Search for WMoSb2P2 (Cm): at what biaxial strain in the (001) plane is the density equal to 9.283 g/cm³, within 0.030 g/cm³? Each run is an r2SCAN calculation in VASP. Runs are available only at -2.4, -1.2, 0, +1.2 and +2.4 %.

Run 1 at 0 % gives 9.024 g/cm³. The value is too low, and stretching a crystal usually lowers its density. So −1.2 % comes next. It gives 9.160 g/cm³. A straight line through the two latest runs meets the target at about −2.3 %. At −2.4 %, the nearest setting, the run gives 9.298 g/cm³. This meets the target of 9.283 g/cm³. No further runs.